Target: a volume per atom of 10.145 Å³ (tolerance 0.030 Å³) for NbMo3N4 (P-6m2), adjusted through the biaxial strain in the (10-10) plane. Method: PBEsol, VASP 6.6.1. Within this data set, the setting takes the values -2, -1, 0, +1 and +2 % only.

Starting at 0 %, the calculation gives 10.021 Å³. The value obtained so far is too low, and stretching a crystal usually gives it more volume. The search therefore moved to +1 %, where the result is 10.154 Å³.

This value lies within the tolerance of the target, and the search stops here. Interpolation between the runs places exactly 10.145 Å³ at about +0.93 %.